### Searching crystals of space group P4/nmm that contain sulfur for a given Debye temperature

The Debye temperature is to be 280.34 K, within 8.00 K, for one of 8 crystals of space group P4/nmm that contain sulfur. Candidates are calculated singly with PET-OMAD-S, using UPET 0.3.1. The candidates and their volumes per atom, as found in earlier calculations, are given in the table.

| candidate | volume per atom (Å³) |
|---|---|
| CsKS | 34.59 |
| NaLiS | 17.25 |
| CsLiS | 24.97 |
| BaCuSF | 18.35 |
| KLiS | 20.98 |
| HfGeS | 16.91 |
| HfSiS | 16.21 |
| BaAgSF | 20.27 |

Earlier results for crystals of space group P4/nmm that contain sulfur show that those with a larger volume per atom mostly have a lower Debye temperature. This guides the choice.

We begin with NaLiS, which gives 455.95 K. Too high, so CsLiS is tried next, with its larger volume per atom of 24.97 Å³. Result: 229.30 K. The result is too low, so a crystal with a smaller volume per atom comes next: KLiS, with a volume per atom of 20.98 Å³. It gives 354.90 K. Result: no crystal found. On the evidence so far and the rule behind the search, the volume per atom of the crystal sought is expected to lie between 20.98 Å³ and 24.97 Å³. The remaining candidates all fall outside this range. For reference, the closest value was 229.30 K, obtained for CsLiS.